In this exercise, the biaxial strain in the (11-20) plane is varied until the density of Al4GaAs5 (R3m) lies within 0.005 g/cm³ of 4.062 g/cm³. The density is calculated with PBEsol in VASP. You may choose from -1, -0.5, 0, +0.5 and +1 %, and no other settings are possible.

Starting at 0 %, the result is 4.008 g/cm³. So far the result is too low, and it is known that stretching a crystal usually lowers its density. The search therefore continues with -1 % and obtains 4.063 g/cm³. The target of 4.062 g/cm³ is now met within the tolerance, and the search is complete. For exactly 4.062 g/cm³, interpolation between the runs gives a setting of about -0.982 %.